Task: find the pressure at which Ge4Te3Se (C2/m) has a lattice parameter b of 4.1117 Å, within 0.0070 Å. The runs use PBEsol in GPAW. The available settings are 0, 2, 4 and 8 GPa, and no others.

At 8 GPa, the first run gives 3.9625 Å.

The result is too low. Recall that pressure usually shortens the lattice parameters. We therefore try 2 GPa and get 4.0704 Å.

Draw a straight line through the last two results. It meets the target near -0.3 GPa. So the next run is at 0 GPa, which gives 4.1121 Å.

This meets the target 4.1117 Å. No further runs are needed.

The table gives every run from above, in the order of calculation.

```
pressure (GPa)   b (Å)
8               3.9625
2               4.0704
0               4.1121
```